Which of 12 crystals that contain oxygen has a volume per atom of 21.85 Å³, within 0.50 Å³? We calculate the volume per atom for one candidate at a time, with PBE+D3 in SIESTA 5.4.2. This table lists the known mean atomic mass of each candidate.

```
candidate         mean atomic mass (u)
LaBO3 (P2_1/m)                      40
GeO2 (P4_2/mnm)                     35
Mg3Zn4O7 (R3m)                      32
As2IBrO2 (P4mm)                     65
NaHO (Pbcm)                         13
GeSnO4 (P-42_1m)                    43
MgZn2CdO4 (Cm)                      41
CaCO3 (R-3c)                        20
Sb2IBrO2 (P4mm)                     80
Bi2IBrO2 (P4mm)                    109
ZnO (wurtzite)                      41
CaSb2O6 (P-31m)                     42
```

In earlier results for crystals that contain oxygen, the volume per atom mostly rises with the mean atomic mass, so a higher mean atomic mass points to a larger volume per atom. This guides our choice.

We start with GeSnO4. Its volume per atom comes out as 11.34 Å³. This lies below the target. A crystal with a higher mean atomic mass comes next, namely Sb2IBrO2 (80 u), and the result is 22.12 Å³. This crystal meets the target within the tolerance, and the search ends after two runs.